The task is to find, among 13 crystals of space group Cm, a crystal with a minimum optical phonon frequency of 54 cm⁻¹, within 2 cm⁻¹. Candidates are calculated one at a time with r2SCAN in the unnamed code. The table below gives the known mean atomic mass of each candidate.

| candidate | mean atomic mass (u) |
|---|---|
| In4SbP3 | 84 |
| Al4SbP3 | 40 |
| Sc2TiSiO7 | 25 |
| MgCu2SiSe3S | 56 |
| Na3Y3Se5S | 64 |
| ZnInCuSe3 | 80 |
| Al2In3SbN4 | 58 |
| Ga4SbP3 | 62 |
| CaMg3Se4 | 54 |
| ZnAg2SnSe3S | 84 |
| ScGaO3 | 33 |
| SiGe | 50 |
| HfTiO4 | 48 |

The choice of candidates follows a trend seen in earlier results for crystals of space group Cm, where a higher mean atomic mass mostly goes with a lower minimum optical phonon frequency.

1. First, SiGe is calculated. Its minimum optical phonon frequency is 66 cm⁻¹.
2. The value lies above the target, so Al2In3SbN4, whose mean atomic mass is higher at 58 u, is calculated next. It gives 67 cm⁻¹.
3. The result of Al2In3SbN4 did not follow the working rule and moved away from the target. Other factors besides the mean atomic mass are involved, and further candidates are calculated. With the result too high, the search turns to a higher mean atomic mass. Na3Y3Se5S, with 64 u, gives 86 cm⁻¹.
4. With Na3Y3Se5S, the result moved away from the target instead of toward it. The mean atomic mass evidently does not account for everything, and the search continues. Since the value exceeds the target, a crystal with a higher mean atomic mass is chosen next. This is In4SbP3, at 84 u, which gives 41 cm⁻¹.
5. From a straight line through the last two results, the target corresponds to a mean atomic mass of about 78 u. The nearest candidate left is ZnInCuSe3, with 80 u. It gives 53 cm⁻¹.

This crystal therefore meets the criterion, and the search stops after five runs.